Question: at which biaxial strain in the (11-20) plane does the bulk modulus of AlBN2 (R3m) reach 289.48 GPa, within 2.00 GPa? Calculations with PBEsol in Quantum ESPRESSO 7.5 are used to find out. We can set up runs at -3, -2, -1 and 0 % and at no other setting.

Beginning with 0 %, the value comes out at 252.54 GPa. Too low on the first run, which already used an extreme setting. The remaining choices all lie on one side. Trying -1 %: 265.60 GPa. The last two runs, joined by a straight line, put the target near -2.8 %. Next is -3 %, the nearest available, with 289.35 GPa. Target reached, and the search ends after three runs.

For reference, here is the full list of runs so far, oldest first.

\begin{tabular}{lr}
\hline
strain (\%) & bulk modulus (GPa) \\
\hline
0 & 252.54 \\
-1 & 265.60 \\
-3 & 289.35 \\
\hline
\end{tabular}